## Finding the biaxial strain in the (001) plane at which Ga2O3 (Pbcn) reaches a set minimum direct gap

The minimum direct gap of Ga2O3 (Pbcn) should reach 2.1 eV within 0.1 eV. The biaxial strain in the (001) plane is varied to find the point. Method: PBEsol, program: Quantum ESPRESSO. The choice is limited to -2.4, -1.2, 0, +1.2 and +2.4 %. Runs at other settings are not possible.

Run 1, at 0 %: 2.6 eV.

Above target. With one point the trend is unknown, so +1.2 % is tried next. Result: 2.4 eV.

By a straight line through the last two results, the target lies near +3.0 %. +2.4 % is the closest setting available. It yields 2.1 eV.

This lies within the tolerance. The search ends.

The runs described so far are collected in the table below, first to last.

```
strain (%)  minimum direct gap (eV)
0                               2.6
1.2                             2.4
2.4                             2.1
```